Runs with PBEsol in GPAW 26.7.0 are used to find the biaxial strain in its plane at which the electron affinity of CrPSe4 (single layer) equals 5.217 eV within 0.009 eV. Calculations are available only at the following settings: 0, +1.5, +3 and +6 %.

Starting at 0 %, the run gives 5.094 eV.

Starting at an extreme setting gave a value below the target. The remaining candidates therefore all lie on one side, and +3 % is tried next. The result is 5.221 eV.

Here the result meets the tolerance, and the search ends.